### Tuning the strain normal to the plane of Y2MnCrO6 (P-6m2) by changing the biaxial strain in the (10-10) plane

Suppose we need the strain normal to the plane of Y2MnCrO6 (P-6m2) to be -1.2 %, to within 0.3 %. At which biaxial strain in the (10-10) plane does that happen? Calculations with PBE in VASP can tell us. Keep in mind that runs can only be done at the following settings: -2.4, -1.2, +1.2 and +2.4 %.

To begin, a run at -2.4 % yields 2.6 %. So far the value is too high. Since a crystal that is stretched in a plane usually gets thinner across it, the next setting should lie on the side this points to, so we try -1.2 %. It gives 1.3 %. Using a straight line through the two latest results, the estimate is about +1.1 %. The closest setting we can use is +1.2 %, and it yields -1.3 %. That is within the tolerance of the target, so the search is finished.